## Biaxial strain in the (001) plane and the band gap of KNbO3 (cubic perovskite)

At which biaxial strain in the (001) plane does the band gap of KNbO3 (cubic perovskite) reach 1.42 eV, within 0.01 eV? We answer this with PBE calculations in PySCF. The crystal structures were relaxed beforehand with PBEsol. The calculations can be run at -2, -1, 0, +1 and +2 % and at no other settings.

A first run at −2 % yields 1.50 eV. −1 % is tried next and gives 1.49 eV. It was the only direction left, because the first run used an extreme setting and its value was too high. Still short of the target, so we continue in the same direction to +1 % and get 1.42 eV. The result lies within the tolerance, and the search ends after three runs.